The aim was to identify, among 13 crystals of space group P6_3/mmc, a crystal whose basal-plane thermal expansion coefficient at 300 K equals 7.6 ×10⁻⁶/K to within 0.8 ×10⁻⁶/K. Calculations at the PET-OMAD-S level were run with UPET for one candidate at a time. The candidates are listed below together with their bulk modulus, taken from earlier calculations.

```json
[
  {"candidate": "BaAgSb", "bulk modulus (GPa)": 41},
  {"candidate": "AlAgO2", "bulk modulus (GPa)": 165},
  {"candidate": "BaAgBi", "bulk modulus (GPa)": 36},
  {"candidate": "BaAgAs", "bulk modulus (GPa)": 49},
  {"candidate": "GaAgO2", "bulk modulus (GPa)": 148},
  {"candidate": "BaO", "bulk modulus (GPa)": 59},
  {"candidate": "BaLiSb", "bulk modulus (GPa)": 31},
  {"candidate": "BaAuAs", "bulk modulus (GPa)": 57},
  {"candidate": "InAgO2", "bulk modulus (GPa)": 120},
  {"candidate": "BaLiBi", "bulk modulus (GPa)": 27},
  {"candidate": "GaInO3", "bulk modulus (GPa)": 179},
  {"candidate": "Na3As", "bulk modulus (GPa)": 23},
  {"candidate": "SrAgP", "bulk modulus (GPa)": 60}
]
```

Earlier results for crystals of space group P6_3/mmc show that those with a higher bulk modulus mostly have a smaller basal-plane thermal expansion coefficient at 300 K. This is used to guide the choice of candidates.

The calculations began with InAgO2, whose basal-plane thermal expansion coefficient at 300 K came out as 10.2 ×10⁻⁶/K. A result above the target was obtained, so AlAgO2 was selected, having a higher bulk modulus of 165 GPa. The calculation gave 9.7 ×10⁻⁶/K. Since the last result was too high, a candidate with a higher bulk modulus was taken. For GaInO3 (179 GPa), 7.4 ×10⁻⁶/K was obtained. This crystal meets the tolerance and is recorded as the result of the search, which required three runs.